Using PBE in VASP 6.6.1, we searched for the biaxial strain in the (0001) plane at which SiSnC2 (P3m1) has a strain normal to the plane of 0.53 %, within 0.07 %. Only -2.4, -1.2, +1.2 and +2.4 % are available as settings for the runs.

A first calculation at +2.4 % yields -0.68 %. It is known that a crystal that is stretched in a plane usually gets thinner across it. The result so far was too low, so the next setting was -1.2 %. This gave 0.34 %. A straight line through the last two runs points to about -1.9 %. The run at -2.4 %, the nearest setting, gives 0.71 %. The search ended without a setting that meets the tolerance. The results for the neighbouring settings -2.4 % and -1.2 % bracket the target of 0.53 %, yet both miss it. -2.4 % comes closest, at 0.71 %. A linear fit between the two points crosses the target at about -1.8 %.